**Ge2N2O (Cmc2_1): finding the thickness of a film with (110) faces that gives a chosen electron affinity**

For Ge2N2O (Cmc2_1) I wanted the thickness of a film with (110) faces at which the electron affinity reaches 4.302 eV, within 0.010 eV. I searched for it with r2SCAN calculations in VASP. Runs can be done at 4.9, 9.8, 14.8 and 19.7 Å and at no other setting.

At 4.9 Å, the first run gave 4.451 eV. The first run, made at the limit of the available settings, produced a value that was too high. All remaining candidates therefore lay on one side of it, and of these I took 9.8 Å, which gave 4.297 eV. Since this lies within the tolerance, no further runs were needed. The search took two runs in total.